This search targets a transverse speed of sound of 3.414 km/s, within 0.040 km/s, for Si (diamond), varying the share of Si replaced by Ge. All runs use Tersoff in LAMMPS. Calculations are available only at the following settings: 0, 25, 62.5, 87.5 and 100 %.

A first calculation at 100 % gives 3.296 km/s. The first run used the extreme setting at one end of the available range, and its value was already too low. Only settings on one side of it could therefore raise the value, and the next run used 62.5 %, which gave 3.647 km/s. From a straight line through the two latest runs, the target lies at about 87 %. The nearest setting available is 87.5 %. It gives 3.397 km/s. The deviation from the target is within the tolerance. The search therefore ends.